The task is to find the share of S replaced by Se at which HfS2 (single layer) has a lattice parameter a of 3.63 Å, to within 0.01 Å. The lattice parameter a is calculated with MACE-MPA-0+D3(BJ) in MACE 0.3.16. The available settings are 0, 12.5, 62.5, 75 and 100 %, and no other values can be run.

We start at 0 %. The result is 3.61 Å. Next comes 62.5 %, which gives 3.70 Å. It is chosen because the first run, made at the extreme setting, gave a value that was too low, so only settings on the opposite side are left to try. From a straight line through the two latest points, the target should be near 14 %. At 12.5 %, the nearest possible setting, we get 3.63 Å. Since this value lies within the tolerance, no further run is needed.